Runs with SCAN in VASP 6.6.1 are used to locate the strain along [0001] under uniaxial stress at which the volume per atom of InAlN2 (R-3m) equals 10.551 Å³, within 0.008 Å³. Only the following settings are open for runs: 0, +0.75, +1.5 and +2.25 %.

Run 1, at 0 %, gives 10.389 Å³. The value is too low. Stretching a crystal usually gives it more volume, so the search moves to +0.75 %, which gives 10.442 Å³. From a linear estimate through the last two points, the target lies at about +2.29 %. The nearest setting available is +2.25 %, which gives 10.552 Å³. That meets the target 10.551 Å³ within tolerance. Search stopped after three runs.